Which pressure yields a volume per atom of 15.102 Å³ (within 0.030 Å³) for SiPbC2 (Pmm2)? We answer with r2SCAN+rVV10 calculations in VASP 6.6.1. Only 0, 0.5, 1, 1.5 and 2 GPa are available as settings for the runs.

At 0 GPa, the first calculation yields 15.676 Å³. We know that pressure lowers the volume per atom. With the current value too high, this points to 1 GPa, which yields 15.363 Å³. A straight line through the last two runs reaches the target at about 1.83 GPa. The nearest available setting, 2 GPa, gives 15.119 Å³. This matches the target 15.102 Å³ within the tolerance, so no further run is needed. The search uses three runs.

All runs from the steps above appear below, in the order of calculation.

```
pressure (GPa)  volume per atom (Å³)
0                             15.676
1                             15.363
2                             15.119
```